**Fermi velocity of TaAl3 (I4/mmm) as a function of biaxial strain in the (001) plane**

For TaAl3 (I4/mmm), the Fermi velocity should be 3.399 ×10⁵ m/s, within 0.010 ×10⁵ m/s. Which biaxial strain in the (001) plane gives this? PBEsol calculations in the unnamed plane-wave code are used to find out. Runs are possible only at -1, 0, +1 and +2 %.

Start at 0 %. The result is 3.278 ×10⁵ m/s. This is below the target. With only one run, the direction is unclear. So we also run at +1 %. The result is 3.186 ×10⁵ m/s. The last two runs give a straight line. It reaches the target at about -1.3 %. We run at -1 %, the nearest setting, and get 3.392 ×10⁵ m/s. The result is close enough to 3.399 ×10⁵ m/s. The search ends after three runs.

The table below lists all runs in the order in which they were made.

```
strain (%)	mean Fermi velocity (×10⁵ m/s)
0	3.278
1	3.186
-1	3.392
```